# Target minimum direct gap among crystals that contain aluminium

A minimum direct gap of 3.58 eV, within 0.08 eV, is looked for among 14 crystals that contain aluminium. Candidates are calculated singly with PBE in CP2K.

For reference, formation energy is listed below for all candidates, taken from calculations made earlier.

\begin{tabular}{lrr}
\hline
candidate & structure & formation energy (eV/atom) \\
\hline
AlIn2AsP2 & I-4m2 & -0.353 \\
MgZnAl4S8 & F-43m & -1.127 \\
LaTa2AlO8 & C2 & -2.953 \\
AlBiO3 & cubic perovskite & -2.011 \\
ScAlN2 & C2 & -1.525 \\
YAlGa2N4 & Pm & -0.838 \\
ZnAl2SiN4 & Pm & -1.062 \\
Al2Ga2GeO8 & Cm & -2.191 \\
AlGa2P3 & P3m1 & -0.527 \\
YAlIn2N4 & I-42m & -0.614 \\
Al2TeC & R3m & -0.015 \\
ScAlP2 & R3m & -0.779 \\
Sc5AlN6 & R3 & -1.753 \\
Al3Ga2As3P2 & Cm & -0.493 \\
\hline
\end{tabular}

The candidates were chosen with the help of a trend seen in earlier results for crystals that contain aluminium: where the formation energy is higher, the minimum direct gap is mostly smaller.

First, Sc5AlN6 is tried, giving 1.83 eV. The value lies below the target, and a candidate with a lower formation energy is taken: LaTa2AlO8 (-2.953 eV/atom), which gives 3.55 eV. The search is complete at this point. The crystal sought is this one, found after two runs.